**The maximum zone-centre phonon frequency without LO shift of crystals of space group Pmn2_1 and the search for a target value**

Among 11 crystals of space group Pmn2_1, we search for one with a maximum zone-centre phonon frequency without LO shift of 683.0 cm⁻¹ within 20.0 cm⁻¹, calculating each candidate separately with r2SCAN in the unnamed plane-wave code. The table below lists the bulk modulus of every candidate, taken from earlier calculations.

| candidate | bulk modulus (GPa) |
|---|---|
| HfTiN | 201.55 |
| FePI | 87.67 |
| FeAsI | 81.84 |
| GaAlN2 | 204.25 |
| WMoC | 328.90 |
| CsRbPb2Cl6 | 18.05 |
| FeSbI | 70.62 |
| NbWC | 296.61 |
| ZrTiN | 193.82 |
| TiWN | 285.69 |
| VWC | 302.61 |

The choice was guided by earlier results for crystals of space group Pmn2_1, among which those with a higher bulk modulus mostly also have a higher maximum zone-centre phonon frequency without LO shift.

We start with FeSbI, which gives a maximum zone-centre phonon frequency without LO shift of 255.9 cm⁻¹. The result is below the target, so we choose a crystal with a higher bulk modulus, namely VWC (302.61 GPa). It gives 721.8 cm⁻¹. From a straight line through the last two results, the target should lie at a bulk modulus of about 283.29 GPa. TiWN, at 285.69 GPa, is the nearest of those left and gives 615.3 cm⁻¹. This is too low, so a crystal with a higher bulk modulus is next: NbWC, whose bulk modulus is 296.61 GPa. It gives 687.3 cm⁻¹. The result matches the target of 683.0 cm⁻¹ within the tolerance, so this crystal is the one sought.